### Using biaxial strain in the (100) plane to steer NiPd2PtSi4 (Pm) toward a chosen volume per atom

At which biaxial strain in the (100) plane does the volume per atom of NiPd2PtSi4 (Pm) reach 14.431 Å³, within 0.020 Å³? We answer this with PBE calculations in VASP. We can only run the calculations at 0, +0.8, +1.6 and +2.4 %.

We start at +0.8 % and get 14.584 Å³. Our value is too high, and stretching a crystal usually gives it more volume. The search therefore moves to 0 %, where we get 14.440 Å³. That result is close enough to the target of 14.431 Å³, and we stop after two runs.